**Tuning the density of TaNbC2 (P-6m2) by biaxial strain in the (0001) plane**

The question here concerns TaNbC2 (P-6m2): for what biaxial strain in the (0001) plane is its density equal to 9.05 g/cm³, within 0.02 g/cm³? I address it with revPBE, as implemented in Quantum ESPRESSO 7.5. Calculations are available only at the following settings: -0.8, 0, +0.8 and +1.6 %.

A first calculation at 0 % yields 9.30 g/cm³. It is known that stretching a crystal usually lowers its density. With the current value too high, this points me towards +0.8 %, where the result is 9.17 g/cm³.

On a linear estimate from the last two runs, the target lies at about +1.54 %. The next run was therefore at +1.6 %, which is as close as the settings allow, and it gives 9.05 g/cm³. This lies within the tolerance of the target, so I end the search here, after three runs.